### Setting the biaxial strain in the (0001) plane to get the target mean nearest-neighbour distance for MgZn6O7 (R3m)

My goal was a mean nearest-neighbour distance of 1.9901 Å for MgZn6O7 (R3m), within 0.0020 Å, by adjusting the biaxial strain in the (0001) plane. I did the calculations in SevenNet at the SevenNet-0+D3(BJ) level. Of all the settings, only 0, +1, +2 and +3 % are open to me for runs.

At 0 %, the first result was 1.9867 Å. The last result was too low, and since stretching a crystal usually moves its atoms apart, +2 % was the sensible next setting. That run gave 1.9999 Å. With 0 % and +2 % on either side of the target, the next run was at +1 %. It gave 1.9946 Å. I ended without a setting that works. 0 % and +1 % are adjacent settings whose results bracket 1.9901 Å, yet both miss the tolerance. 0 % comes closest at 1.9867 Å, and interpolating linearly puts the target near +0.4 %.